We run VASP 6.6.1 with PBEsol at several values of the share of Se replaced by S until the ionisation energy of HfSe2 (single layer) lies within 0.040 eV of 5.982 eV. The setup permits runs at 0, 16.7, 66.7, 83.3 and 100 %. No intermediate or further settings enter the calculation.

At 16.7 %, the first calculation yields 5.576 eV. The result falls short of the target. We test 66.7 % to learn which way the value moves and get 5.976 eV. With this result inside the tolerance around the target of 5.982 eV, the search concludes after two runs.